For Zn3Be2Se2S3 (R3m), the biaxial strain in the (0001) plane is sought that yields a volume per atom of 17.77 Å³, with a tolerance of 0.03 Å³. Answers are obtained from PET-OMAD-S calculations carried out with UPET 0.3.1. Calculations could be carried out only at -2.25, -1.5, -0.75 and 0 %.

The search starts at 0 % and returns 18.36 Å³. The current value is too high. As stretching a crystal usually gives it more volume, the appropriate next setting is -0.75 %, for which the calculation returned 18.16 Å³.

A linear estimate based on the last two runs places the target near -2.21 %. The closest available setting is -2.25 %, which yields 17.76 Å³. This value lies within the tolerance, and the search therefore ends after three runs.